## Setting the volume per atom of AlAs (zinc blende) by biaxial strain in the (001) plane

Calculations with GFN1-xTB in tblite determine at which biaxial strain in the (001) plane the volume per atom of AlAs (zinc blende) reaches 21.592 Å³, to within 0.020 Å³. Only the settings -2.25, -1.5, -0.75 and 0 % can be computed.

The first run, at 0 %, gives 21.708 Å³. So far the result is too high. Because stretching a crystal usually gives it more volume, the search moves to -0.75 %. The result there is 21.579 Å³. Result: -0.75 %, giving 21.579 Å³, which meets the target after two runs. An interpolation between runs puts the setting for exactly 21.592 Å³ near -0.674 %.